Calculations with PBE in CP2K are used to find the biaxial strain in the (0001) plane at which the mean nearest-neighbour distance of NaScO2 (R-3m) matches 2.2361 Å, with a tolerance of 0.0030 Å. Runs were possible at -1.5, 0, +1.5 and +3 % only, and the discussion below is confined to these settings.

At 0 %, the initial calculation yields a value of 2.2258 Å. At +1.5 %, the calculation gives 2.2429 Å. This setting was selected because the preceding value was too low and because stretching a crystal usually moves its atoms apart. It follows that none of the available settings satisfies the criterion. The target of 2.2361 Å lies between the values obtained at 0 % and +1.5 %, two neighbouring settings, but each deviates by more than the tolerance. The smaller deviation belongs to +1.5 %, at 2.2429 Å. By linear interpolation, the target would be reached at approximately +0.9 %.